# Searching among sheets that contain hafnium for a given band gap

Among 12 sheets that contain hafnium, we seek one with a band gap of 0.92 eV (within 0.06 eV). Candidates are calculated singly, with r2SCAN+D3(BJ) in VASP 6.6.1, until one meets this. The table below lists the mean nearest-neighbour distance of each candidate, taken from earlier calculations.

```
candidate,form,mean nearest-neighbour distance (Å)
Zr2HfSnS8,single layer,2.542
HfTe5,single layer,2.884
ZrHfS4,single layer,2.545
Hf2SnS6,single layer,2.521
HfS2,2 layers,2.536
Hf2TeSe2S,2 layers,2.632
HfSnSe2S2,single layer,2.599
ZrHfTe2Se2,2 layers,2.740
HfSn3S8,2 layers,2.555
Hf2TiS6,single layer,2.476
HfWSe4,single layer,2.575
HfSnTe2Se2,2 layers,2.734
```

Since earlier results for sheets that contain hafnium show the band gap mostly to be smaller when the mean nearest-neighbour distance is larger, the candidates are chosen with this in mind.

We start with HfTe5. Its band gap is 0.00 eV. As the result lies below the target, the next choice is HfSnTe2Se2, with a smaller mean nearest-neighbour distance of 2.734 Å. It gives 0.00 eV. The result is below the target. We therefore move to a smaller mean nearest-neighbour distance and take HfWSe4 (2.575 Å), which gives 0.00 eV. That is too low, so the next candidate is a crystal with a smaller mean nearest-neighbour distance: Hf2TiS6, whose mean nearest-neighbour distance is 2.476 Å. It gives 0.90 eV. This crystal meets the requirement, and the search is complete.